The target is a lattice parameter c of 5.4162 Å for WTeSe3O3 (Cmm2), within 0.0100 Å. The setting to vary is pressure. Each run uses PET-OMAD-S in UPET. The settings at which a calculation may be performed are restricted to 0, 1, 2 and 3 GPa.

The search begins at 0 GPa. There the value is 5.6345 Å.

So far the result was too high. It is known that pressure usually shortens the lattice parameters. That pointed to 1 GPa as the next setting. The run gave 5.5056 Å.

A straight line through the last two runs reaches the target at about 1.7 GPa. The nearest available setting is 2 GPa. It gives 5.4199 Å.

The search ends at 2 GPa. The value there is 5.4199 Å, which meets the target.